## Search for the biaxial strain in the (100) plane that gives TiTaN (P4/nmm) a target volume per atom

At which biaxial strain in the (100) plane does TiTaN (P4/nmm) have a volume per atom of 12.833 Å³? A deviation of up to 0.010 Å³ is accepted. The search uses PET-OMat-S calculations run in UPET. Runs are possible only at the following settings: -1, -0.5, 0, +0.5 and +1 %.

Run 1: +0.5 %. Result: 12.941 Å³. The last result was too high. It follows from physics that stretching a crystal usually gives it more volume. The search accordingly proceeds to −0.5 %. The run gives 12.836 Å³. The target of 12.833 Å³ is met within the tolerance. The search stops here.